Screening films with (010) faces by ionisation energy

We look for a crystal among 12 films with (010) faces with an ionisation energy of 6.056 eV. A result within 0.090 eV counts. Each candidate is calculated on its own with LDA in VASP. For each candidate, the mean nearest-neighbour distance is already known from earlier calculations. The table shows these values.

| candidate | crystal structure | film | mean nearest-neighbour distance (Å) |
|---|---|---|---|
| Nb2O5(010) | Pmmn | 12.8 Å | 1.87 |
| MgZnO2(010) | Cm | 8.1 Å | 1.90 |
| CeRhAs(010) | Pnma | 8.6 Å | 2.52 |
| Os2P2NCl(010) | Pc | 5.6 Å | 2.01 |
| Sb4Te3S3(010) | C2/m | 4.1 Å | 2.54 |
| ScInN2(010) | C2/m | 6.4 Å | 2.11 |
| Ta2O5(010) | Cmmm | 19.3 Å | 1.92 |
| TiZnMoO6(010) | Cm | 7.3 Å | 1.80 |
| LaYSc2O6(010) | Cm | 6.8 Å | 2.03 |
| Li2CuO2(010) | Immm | 3.6 Å | 1.84 |
| Si2GeN4(010) | P2_1/m | 4.4 Å | 1.69 |
| AlIn2As2P(010) | Cm | 6.2 Å | 2.44 |

The choice was guided by earlier results for films with (010) faces. In that group, those with a larger mean nearest-neighbour distance mostly have a lower ionisation energy.

The search begins with MgZnO2(010). Its ionisation energy is 5.932 eV. The result is below the target. The next candidate should have a smaller mean nearest-neighbour distance. We choose Nb2O5(010), at 1.87 Å. It gives 6.023 eV. This is within the tolerance of the target. So this is the crystal we were looking for.